**Finding the biaxial strain in its plane at which YInTe2Cl2 (single layer) reaches a chosen film height**

The aim here is a film height of 3.509 Å for YInTe2Cl2 (single layer), accurate to 0.010 Å, and the setting to vary is the biaxial strain in its plane. All runs use PBE in Quantum ESPRESSO. We should keep in mind that runs can only be made at the following settings: 0, +1.2, +2.4 and +4.8 %.

The first calculation is done at 0 %. It gives 3.536 Å.

With the first run at one end of the range and its value too high, there is only one direction left to search. +1.2 % comes next and yields 3.484 Å.

So the search stops short. The results for 0 % and +1.2 %, which are adjacent settings, bracket the target of 3.509 Å, but neither is close enough. Of the two, +1.2 % comes nearer, at 3.484 Å. Drawing a straight line between them, the target would be reached at about +0.6 %.